# Crystals that contain germanium: locating a crystal with a chosen maximum zone-centre phonon frequency without LO shift

We look among 14 crystals that contain germanium for one with a maximum zone-centre phonon frequency without LO shift of 741 cm⁻¹, within 20 cm⁻¹. The maximum zone-centre phonon frequency without LO shift is calculated for one candidate at a time, with MACE-MPA-0 in MACE 0.3.16.

The mean nearest-neighbour distance of the candidates, from earlier calculations, is listed below.

| candidate | structure | mean nearest-neighbour distance (Å) |
|---|---|---|
| TiTaGe2 | R-3m | 2.575 |
| V2GeSnC2 | P3m1 | 2.049 |
| VSiGe | P4mm | 2.582 |
| RbLaGe2O6 | P4/mmm | 2.090 |
| CoWSi2Ge2 | P4/mmm | 2.520 |
| PdSiGe | P4/nmm | 2.566 |
| Ta10Si3Ge3 | Fmm2 | 2.603 |
| Si4GeSnC4 | Imm2 | 1.989 |
| V3Ge2Sn2C3 | P3m1 | 2.083 |
| Ge7C | P3m1 | 2.292 |
| Si5GeSn2 | Cmm2 | 2.458 |
| ScInGeSe4 | I-4m2 | 2.747 |
| Ni3IrSiGe3 | Pm | 2.375 |
| HfPtGe | half-Heusler | 2.671 |

For crystals that contain germanium, mean nearest-neighbour distance and maximum zone-centre phonon frequency without LO shift mostly move in opposite directions in earlier results. A larger mean nearest-neighbour distance therefore suggests a lower maximum zone-centre phonon frequency without LO shift. We start with ScInGeSe4. It gives 233 cm⁻¹. Since this is too low, a crystal with a smaller mean nearest-neighbour distance is taken next: V2GeSnC2, with a mean nearest-neighbour distance of 2.049 Å, which gives 538 cm⁻¹. Below the target, the search moves to a smaller mean nearest-neighbour distance and takes Si4GeSnC4 (1.989 Å). This gives 732 cm⁻¹. This is the crystal sought. In total, three runs were made.